### Picking a crystal with a given maximum atomic spin moment from crystals of space group Pmmm that contain platinum

This search goes through 10 crystals of space group Pmmm that contain platinum to find one with a maximum atomic spin moment of 2.00 μB, within 0.05 μB. The maximum atomic spin moment is calculated for one candidate at a time, using LDA in VASP. For each candidate, the density of states near the Fermi level is already known from earlier calculations:

| candidate | DOS within 0.2 eV of the Fermi level (states/eV per atom) |
|---|---|
| CrFeNi4Pt2 | 1.182 |
| FeNi4PdPt2 | 1.268 |
| MnFeNi4Pt2 | 0.991 |
| Co2NiPt | 1.170 |
| CoNi4PdPt2 | 1.485 |
| Fe2PdPt | 0.703 |
| Ni3Pt | 1.658 |
| FeCoNi4Pt2 | 1.358 |
| Fe2CoPt | 1.543 |
| TiFeNi4Pt2 | 0.684 |

For crystals of space group Pmmm that contain platinum, earlier results suggest that the density of states near the Fermi level and the maximum atomic spin moment tend to move in opposite directions: a higher density of states near the Fermi level mostly means a smaller maximum atomic spin moment. That guides which candidate to try.

First up is FeNi4PdPt2, with a maximum atomic spin moment of 2.71 μB. That is too high, so we pick a crystal with a higher density of states near the Fermi level next: Fe2CoPt, whose density of states near the Fermi level is 1.543 states/eV per atom. It gives 1.98 μB. The result falls inside the tolerance, so this crystal is the one we were after.